Goal: a mean nearest-neighbour distance of 2.6667 Å, within 0.0300 Å, among 13 crystals that contain niobium. Candidates are calculated singly with PET-MAD-S 1.6 in UPET. For all candidates, the mean atomic mass is known in advance:

```
candidate,structure,mean atomic mass (u)
CsLiNb2Se6,R32,80
Nb2InC,P6_3/mmc,78
NaNbO3,Amm2,33
TiNbSi4,Amm2,42
LuNbO4,P-4m2,55
Na2NbNO6,R32,25
NbWSi3Ge,Pm,72
NbVRuC,P-6m2,64
NbMo2,Fmmm,95
TaNbCo6,P-6m2,78
HfNb3N4,C2/m,64
TiNb3N4,Imm2,48
TaNbW2S5O3,Cm,71
```

Guide for the search: in earlier results for crystals that contain niobium, a higher mean atomic mass mostly came with a larger mean nearest-neighbour distance. The first candidate is LuNbO4, with a mean nearest-neighbour distance of 2.0664 Å. The result is too low. With a higher mean atomic mass of 95 u, NbMo2 is next and gives 2.7117 Å. The result is too high. With a lower mean atomic mass of 80 u, CsLiNb2Se6 is next and gives 2.6584 Å. That meets the tolerance. The search ends here after three runs.